To establish the pressure that gives HfPbO3 (cubic perovskite) a density of 10.200 g/cm³ (tolerance 0.040 g/cm³), a series of PBE calculations was performed with Quantum ESPRESSO. Runs are available at 0, 4, 8 and 16 GPa and at no other settings.

The search started at 0 GPa, where the value obtained was 9.982 g/cm³.

The current result was too low, and given that pressure raises the density, the appropriate next setting was 4 GPa. This run returned 10.215 g/cm³.

The result is within the tolerance, and no further runs were needed. In total the search took two runs.